The task is to find the biaxial strain in the (0001) plane that brings the mean nearest-neighbour distance of W2MoO9 (P-3m1) to 1.949 Å, within 0.001 Å. Each run is a MACE-MPA-0 calculation in MACE. Only the settings 0, +1.2, +2.4 and +3.6 % are open to us.

The first run, at 0 %, gives 1.927 Å. At this point the value is too low. A known fact helps here: stretching a crystal usually moves its atoms apart. It points the search toward +2.4 %. The value for +2.4 % is 1.942 Å.

The last two runs define a straight line. That line hits the target at roughly +3.5 %. The run at +3.6 %, the nearest setting, gives 1.949 Å. The result is close enough to 1.949 Å. The search is complete after three runs.